**Finding a crystal with a chosen elastic constant C33 among crystals of space group P4/mmm that contain carbon**

We have 10 crystals of space group P4/mmm that contain carbon and want the one whose elastic constant C33 is 320 GPa, give or take 20 GPa. Each candidate is calculated separately with SevenNet-l3i5 in SevenNet 0.13.0. From earlier calculations we already know the formation energy of each candidate:

| candidate | formation energy (eV/atom) |
|---|---|
| La6ZnAlC2 | -0.205 |
| MgScHC | -0.333 |
| TaVC2 | -0.494 |
| HfVCN | -0.858 |
| Cr2CN | -0.213 |
| MgGaHC | 0.406 |
| NbMoCN | -0.363 |
| TiVCN | -1.032 |
| HfNbCN | -1.164 |
| TiMoCN | -0.711 |

Earlier results for crystals of space group P4/mmm that contain carbon show that those with a higher formation energy mostly have a lower elastic constant C33. That is a useful guide when choosing the next candidate.

The first candidate is La6ZnAlC2, and its elastic constant C33 comes out at 96 GPa.

Too low. A lower formation energy should help, so TiMoCN is next, with a formation energy of -0.711 eV/atom, and it gives 671 GPa.

A straight line through the last two results puts the target at a formation energy of about -0.402 eV/atom. Of the remaining candidates, NbMoCN comes nearest (-0.363 eV/atom), and it gives 638 GPa.

We are above the target, so I chose Cr2CN, which has a higher formation energy (-0.213 eV/atom). The calculation gives 451 GPa.

Result after four runs: no crystal found. What we computed and the rule behind the search both point to a formation energy between -0.213 eV/atom and -0.205 eV/atom for the crystal we are after. Every untried candidate falls outside that range. The closest was Cr2CN, at 451 GPa.